Search over biaxial strain in the (001) plane for the minimum direct gap of Ca2MgP2H4O10 (P-1)

At which biaxial strain in the (001) plane does the minimum direct gap of Ca2MgP2H4O10 (P-1) reach 5.657 eV, within 0.010 eV? Calculations with PBEsol in VASP 6.6.1 answer this. The available settings are limited to -2, -1, 0, +1 and +2 %.

The search starts at +1 %, which gives 5.580 eV. This is too low, and one run does not show which way to go. A second run at +2 % gives 5.505 eV. A linear estimate points to roughly 0.0 %, so the next run is at the nearest setting, 0 %. It gives 5.654 eV. This lies within the tolerance of the target, so the search ends.